At which biaxial strain in the (001) plane does the mean nearest-neighbour distance of Si7C (Cm) reach 2.1550 Å, within 0.0010 Å? Calculations with PET-OMat-S in UPET answer this question. Runs are restricted to -1.5, -0.75, 0, +0.75 and +1.5 %, and no intermediate settings can be computed.

At 0 %, the first run gives 2.1412 Å.
So far the value is too low. Since stretching a crystal usually moves its atoms apart, the next setting lies on the side that corrects this, and +0.75 % gives 2.1480 Å.
From a linear estimate through the last two runs, the target lies at about +1.52 %. The closest setting, +1.5 %, gives 2.1547 Å.
The target of 2.1550 Å is met within the tolerance, and no further runs are needed.